Goal: find the strain along [001] under uniaxial stress at which the volume per atom of ScN (rock salt) reaches 11.216 Å³, within 0.005 Å³. Calculations with PBEsol in VASP are used to answer this. Runs can be done at 0, +0.5, +1 and +1.5 % only.

The search starts at 0 %, which gives 11.184 Å³. Current result is too low, and stretching a crystal usually gives it more volume. That points to +0.5 %, which comes out at 11.217 Å³. This meets the tolerance. Search finished. An exact 11.216 Å³ would lie at roughly +0.485 %, by interpolation between the runs.